The question here is at which pressure the Fermi velocity of HgPbTeSe (P4/mmm) reaches 7.538 ×10⁵ m/s, within 0.060 ×10⁵ m/s. We answer it with PBEsol calculations in GPAW. The available settings are limited to 0, 2, 4 and 6 GPa.

Starting at 0 GPa, the result is 6.670 ×10⁵ m/s.

The first run already used a setting at one end of the range, and its result came out too low. That leaves only the settings on one side, so the next run uses 4 GPa, which gives 7.557 ×10⁵ m/s. This is close enough to the target, and no further runs are needed.